Among 11 crystals of space group R3, the workflow searches for one with an elastic constant C33 of 178.47 GPa within 8.00 GPa. The elastic constant C33 is obtained from SevenNet-0 calculations in SevenNet 0.13.0, one candidate at a time.

The table below lists the volume per atom of each candidate, taken from earlier calculations.

| candidate | volume per atom (Å³) |
|---|---|
| Si14GeSn | 19.599 |
| ScTiAlBiO6 | 11.739 |
| La2TiBiO6 | 16.218 |
| Cd2Ge2N3Cl3 | 17.368 |
| ScFeBiSbO6 | 13.740 |
| Na2TaNbS6 | 22.578 |
| MgHfZnSnO6 | 11.737 |
| LuAl2GaO6 | 10.188 |
| LiGaSn2O6 | 11.383 |
| Li2TaSbO6 | 10.775 |
| ScGa3O6 | 10.527 |

Previous results for crystals of space group R3 point to a common trend, in which candidates with a larger volume per atom mostly have a lower elastic constant C33. This trend is used to pick the next candidate. The first crystal to be calculated is ScGa3O6, and the result is 279.40 GPa. The last result exceeds the target, so La2TiBiO6 is calculated next, with a larger volume per atom of 16.218 Å³. It gives 47.39 GPa. The last two results, joined by a straight line, meet the target at a volume per atom of about 13.003 Å³. Of the remaining crystals, ScFeBiSbO6 (13.740 Å³) is closest. It gives 78.21 GPa. The last result falls short of the target, so LiGaSn2O6 is calculated next, with a smaller volume per atom of 11.383 Å³. It gives 207.17 GPa. From the last two points, a straight line predicts a volume per atom of roughly 11.908 Å³. The nearest remaining crystal is ScTiAlBiO6, with 11.739 Å³. It yields 193.32 GPa. The search over five runs did not find the crystal it was looking for. Based on the guiding rule and the values obtained, its volume per atom should lie between 11.739 Å³ and 13.740 Å³. No untried candidate falls in this window. The value closest to the aim was 193.32 GPa, for ScTiAlBiO6.